In search of the right share of Se replaced by Te: the formation energy of GeSn2Se6 (single layer)

For GeSn2Se6 (single layer), I searched for the share of Se replaced by Te that sets its formation energy to −0.3036 eV/atom, within 0.0100 eV/atom, using r2SCAN in VASP. The settings available to me were limited to 0, 16.7, 66.7, 83.3 and 100 %.

My first run, at 16.7 %, gives −0.2373 eV/atom. The value is above the target. With only one point I cannot yet tell the direction, so my second run is at 83.3 %, giving −0.0424 eV/atom. That made things worse, so the next run is at 0 %, on the opposite side. It gives −0.3037 eV/atom. That is close enough to the target of −0.3036 eV/atom, so the search ends after three runs.

Here is the full record of those runs, in the order they were made.

```json
[
  {"share replaced (%)": 16.7, "formation energy (eV/atom)": -0.2373},
  {"share replaced (%)": 83.3, "formation energy (eV/atom)": -0.0424},
  {"share replaced (%)": 0, "formation energy (eV/atom)": -0.3037}
]
```